We look for a minimum direct gap of 4.49 eV, within 0.08 eV, among 12 crystals that contain titanium. Each candidate gets its own G0W0@PBEsol calculation in VASP. These calculations start from structures already relaxed with LDA.

For guidance, here is the known mean atomic mass of each candidate:

| candidate | mean atomic mass (u) |
|---|---|
| SrTiO3 (cubic perovskite) | 36.7 |
| ZrTiO4 (I-4m2) | 33.8 |
| BaTiO3 (cubic perovskite) | 46.6 |
| Sr2TiSnO6 (P4mm) | 43.8 |
| MgTiO3 (R-3) | 24.0 |
| Zr2HfTiO8 (P1) | 44.7 |
| ZrTiPb2O6 (P4mm) | 64.9 |
| HfTiO4 (I-4m2) | 48.4 |
| ZrHf2TiS8 (P-42m) | 62.7 |
| BaTiO3 (Amm2) | 46.6 |
| HfTiPb2O6 (P4mm) | 73.7 |
| ZrTiO4 (Pmmn) | 33.8 |

Earlier results for crystals that contain titanium show that a higher mean atomic mass mostly goes with a smaller minimum direct gap. This guides the choice among these candidates.

The first candidate is Zr2HfTiO8. Its minimum direct gap comes out at 4.78 eV. This is too high. The next candidate should have a higher mean atomic mass. HfTiO4, at 48.4 u, gives 4.43 eV. Its result meets the target of 4.49 eV. This crystal is the answer.